Task: among 11 crystals of three elements, find one with a minimum direct gap of 2.2 eV (tolerance 0.1 eV). Method: LDA, in CP2K 2026.2, one candidate per run. The geometries used here come from a relaxation with r2SCAN.

Known in advance, the mean atomic mass of every candidate:

| candidate | structure | mean atomic mass (u) |
|---|---|---|
| ScAlN2 | P3m1 | 25.0 |
| Al6MoO12 | R-3 | 23.7 |
| La2Ti2O7 | Fd-3m | 44.1 |
| GaBO3 | R-3c | 25.7 |
| MgZn2Se3 | P3m1 | 65.3 |
| PbTiO3 | I4/m | 60.6 |
| Al6Sb5P | Pmm2 | 66.8 |
| LaCrS3 | R-3c | 57.4 |
| K2SnCl6 | P4/mnc | 45.5 |
| ScGaN2 | Cm | 35.7 |
| GaInF6 | R-3 | 37.3 |

In earlier results for crystals of three elements, the minimum direct gap is mostly smaller where the mean atomic mass is higher. This is used to select among the candidates.

The first candidate is K2SnCl6. Its minimum direct gap: 2.4 eV. Too high. Next candidate, higher in mean atomic mass: PbTiO3 (60.6 u), with 2.2 eV. The result matches the target 2.2 eV, so this is the crystal looked for. The search stops after two runs.